## Which pressure gives SnTe (CsCl type) the density of states near the Fermi level we want?

At which pressure does the density of states near the Fermi level of SnTe (CsCl type) reach 0.678 states/eV per atom, within 0.004 states/eV per atom? I answer this with PBEsol calculations in PySCF 2.15.1. For the structures themselves I relied on a prior relaxation with r2SCAN. For this exercise, runs are possible at 0, 2, 4 and 8 GPa only.

I begin with 0 GPa, which yields 0.698 states/eV per atom.
Because the first setting was already the last one available in its direction, a value that is too high leaves me with one side to search. I pick 2 GPa and obtain 0.680 states/eV per atom.
That is within the tolerance, which ends the search.